This section shows how the share of As replaced by Sb needed for a Debye temperature of 321.95 K in AlAs (zinc blende) can be found by calculation. We accept a deviation of 5.00 K and use PBEsol in VASP 6.6.1. The available settings are limited to 0, 25, 50, 75 and 100 %, and the answer must be sought among these.

At 100 %, the calculated value is 281.10 K.

With the first run at an end of the range and its result too low, the remaining candidates lie on one side. 50 % is run next and gives 322.26 K. With this result the target is met within the tolerance. In total the search required two runs.